Screening crystals of three elements by band gap

Among 14 crystals of three elements, the aim is one with a band gap of 2.57 eV, within 0.10 eV. Candidates are calculated one after another with PBE+D3 in GPAW 26.7.0. Structure relaxation was done earlier, with PBEsol.

The candidates and their known mean atomic masses are as follows.

```
candidate                  mean atomic mass (u)
Si3Ge3Sb8 (Pm)                            91.16
InAu3Bi (P2/m)                           182.94
Si3GeO8 (C2)                              23.74
CsPbF3 (cubic perovskite)                 79.42
MgZn2O3 (Cm)                              33.84
Mg3CdS4 (P3m1)                            39.20
Cd2AsCl (P3m1)                            83.80
Ga5SbAs4 (Cm)                             77.01
Al2CuAg (P4mm)                            56.34
AlGa2N3 (P6_3mc)                          34.74
In3AsP2 (Imm2)                            80.22
CdHg3S4 (P3m1)                           105.30
Al5In3O12 (P1)                            33.57
GePb2C (R3m)                             124.76
```

Among crystals of three elements, a higher mean atomic mass has mostly gone with a smaller band gap in earlier results. That guided the choice here.

1. Al2CuAg comes first. The calculation gives 0.00 eV.
2. Since the value is too low, the next choice is Si3GeO8, whose mean atomic mass is lower at 23.74 u. The result is 4.85 eV.
3. The linear estimate from the last two results is a mean atomic mass of about 39.07 u. The closest remaining candidate is Mg3CdS4, at 39.20 u, giving 2.18 eV.
4. The last two results give a linear estimate of about 36.94 u for the mean atomic mass. Among the remaining candidates, AlGa2N3 is nearest at 34.74 u. It gives 2.56 eV.

This is the crystal I was looking for, so the search ends here.